Which of the crystals of space group R-3m that contain nitrogen has the wanted maximum zone-centre phonon frequency without LO shift?

Which of 12 crystals of space group R-3m that contain nitrogen has a maximum zone-centre phonon frequency without LO shift of 612 cm⁻¹, within 8 cm⁻¹? To answer this, we calculate the maximum zone-centre phonon frequency without LO shift with PET-OMAD-S+D3(BJ) in UPET, one candidate at a time.

For each candidate, the bulk modulus is known from earlier calculations:

| candidate | bulk modulus (GPa) |
|---|---|
| Y3Sc2N5 | 182 |
| Sc6AlN7 | 223 |
| Hf3Ge3N8 | 223 |
| Si3Ge3N8 | 270 |
| YScAl2N4 | 217 |
| Y2ScGaN4 | 188 |
| Sc3In2N5 | 199 |
| ZnSiN2 | 265 |
| ScAl2GaN4 | 237 |
| Sc6GaN7 | 216 |
| Sc5Al2N7 | 227 |
| ScInN2 | 202 |

The choice is guided by earlier results for crystals of space group R-3m that contain nitrogen. In these, a higher bulk modulus mostly comes with a higher maximum zone-centre phonon frequency without LO shift.

1. First we calculate ZnSiN2 and obtain 750 cm⁻¹.
2. This is too high, so a crystal with a lower bulk modulus comes next: Sc6AlN7, with 223 GPa. It gives 692 cm⁻¹.
3. This is above the target. A lower bulk modulus should help. Sc3In2N5 has a bulk modulus of 199 GPa, and its result is 648 cm⁻¹.
4. Too high. Y2ScGaN4, with a lower bulk modulus of 188 GPa, comes next. It yields 628 cm⁻¹.
5. This is above the target. A lower bulk modulus should help. Y3Sc2N5 has a bulk modulus of 182 GPa, and its result is 614 cm⁻¹.

That is close enough to 612 cm⁻¹, and the search ends with this crystal.